**Finding the biaxial strain in the (010) plane at which ZrNb7N8 (C2/m) has the wanted volume per atom**

At which biaxial strain in the (010) plane does ZrNb7N8 (C2/m) reach a volume per atom of 10.57 Å³, within 0.02 Å³? We settle this with PET-OMAD-S calculations done in UPET 0.3.1. The calculations can be done at -1, 0, +1 and +2 % and at no other settings.

The first run, at 0 %, gives 10.67 Å³.

Our current value was too high. Physics helps here: stretching a crystal usually gives it more volume. That fixes the side of the next setting, -1 %, and the run there gave 10.56 Å³.

That result falls inside the tolerance, and the search ends after two runs.

If we interpolate between the runs, the setting for exactly 10.57 Å³ comes out near -0.91 %.